Calculations with PET-OMat-S in UPET 0.3.1 are made for one candidate at a time, to find which of 13 crystals with the cubic perovskite structure has a longitudinal speed of sound of 3.595 km/s within 0.200 km/s. For each candidate, the mean nearest-neighbour distance from earlier calculations is shown in the table.

| candidate | mean nearest-neighbour distance (Å) |
|---|---|
| TlBiO3 | 2.3404 |
| KTiH3 | 2.1704 |
| RbHgBr3 | 3.0580 |
| SrMoO3 | 2.2015 |
| KMnF3 | 2.3080 |
| CsPbCl3 | 3.1047 |
| MoPbO3 | 2.2136 |
| BaTaO3 | 2.2344 |
| SrZrO3 | 2.2596 |
| YTiO3 | 2.1086 |
| CsSrI3 | 3.5074 |
| CsSnF3 | 2.6002 |
| CsMnF3 | 2.3805 |

The choice is guided by earlier results for crystals with the cubic perovskite structure, in which those with a larger mean nearest-neighbour distance mostly have a lower longitudinal speed of sound. For TlBiO3, taken first, the longitudinal speed of sound is found to be 4.141 km/s. This is too high, so a crystal with a larger mean nearest-neighbour distance is taken next: CsSnF3, with 2.6002 Å. It gives 3.718 km/s. The target is met by this crystal, so no further candidates are examined.